## Biaxial strain in the (001) plane as a control parameter for the density of CeFeSi (P4/nmm)

For CeFeSi (P4/nmm), the biaxial strain in the (001) plane required to bring the density to 6.708 g/cm³, within 0.010 g/cm³, was established by a series of CHGNet 0.3.0 calculations with the chgnet package. The search is limited to the values -3, -1.5, 0, +1.5 and +3 %, at which calculations can be performed.

A first run at 0 % gave 6.887 g/cm³. The value obtained so far was too high. Since stretching a crystal usually lowers its density, the search moved to +1.5 %, which gave 6.797 g/cm³. A straight line through the last two runs reaches the target at about +3.0 %. The nearest available setting, +3 %, gave 6.712 g/cm³. The target of 6.708 g/cm³ is thus met within the tolerance, and the search was concluded after three runs.

A complete list of the runs, given in the order of execution, is provided in the table below.

| strain (%) | density (g/cm³) |
|---|---|
| 0 | 6.887 |
| 1.5 | 6.797 |
| 3 | 6.712 |